Tuning the density of WSeS (P-3m1) through the strain along [11-20] under uniaxial stress

This page records a search for the strain along [11-20] under uniaxial stress that gives WSeS (P-3m1) a density of 9.00 g/cm³, within 0.01 g/cm³. All runs were made with GFN1-xTB in tblite. Runs can be performed at the following settings only: -1.5, -0.75, 0, +0.75 and +1.5 %.

A first run at -0.75 % gives 9.15 g/cm³. Because stretching a crystal usually lowers its density, a value that is too high indicates on which side the next setting should lie. The setting +0.75 % was taken and yielded 9.05 g/cm³. The last two runs are joined by a straight line, which meets the target at about +1.50 %. The nearest setting, +1.5 %, gives 9.00 g/cm³. The target of 9.00 g/cm³ is reached within the tolerance. No further settings were tried.